Problem: which of 14 crystals of space group P-6m2 that contain nitrogen has a formation energy of -1.83 eV/atom, within 0.06 eV/atom? I calculate the formation energy with r2SCAN+SOC in the unnamed code, one candidate at a time. From earlier calculations, the candidates have the following mean nearest-neighbour distances.

| candidate | mean nearest-neighbour distance (Å) |
|---|---|
| HfNb5N6 | 2.2115 |
| Nb4VC2N3 | 2.1941 |
| Nb4WC2N3 | 2.2175 |
| NbMo3N4 | 2.1694 |
| ZrTiN2 | 2.1916 |
| Nb5MoN6 | 2.1948 |
| WMo3N4 | 2.1597 |
| W3MoN4 | 2.1784 |
| TaNb4C2N3 | 2.2239 |
| ZrNbN2 | 2.2320 |
| ZrHfN2 | 2.2730 |
| TaMo3N4 | 2.1705 |
| Nb4MoC2N3 | 2.2165 |
| TaNb5N6 | 2.2069 |

I choose using a trend from earlier results for crystals of space group P-6m2 that contain nitrogen: where the mean nearest-neighbour distance is larger, the formation energy is mostly lower.

My first choice is Nb4VC2N3, which gives -0.89 eV/atom.

The value is too high, so the next candidate is ZrNbN2, with a larger mean nearest-neighbour distance of 2.2320 Å. It yields -1.57 eV/atom.

Too high. I move to a larger mean nearest-neighbour distance and choose ZrHfN2 (2.2730 Å), which gives -1.88 eV/atom.

With this I have found the crystal for the target of -1.83 eV/atom after three runs.